Dependence of the density of W3Si4Ge2 (Fmm2) on biaxial strain in the (010) plane

Calculations with r2SCAN, performed in VASP, are used to determine the biaxial strain in the (010) plane at which W3Si4Ge2 (Fmm2) attains a density of 10.42 g/cm³, within 0.03 g/cm³. Runs are restricted to the settings -1.6, -0.8, 0, +0.8 and +1.6 %.

The search begins at 0 %, where the result is 10.69 g/cm³.

At this stage the result was too high. It is known that stretching a crystal usually lowers its density. Accordingly, the search moved to +1.6 %, where the calculated value was 10.41 g/cm³. This result lies within the tolerance, and the search ended.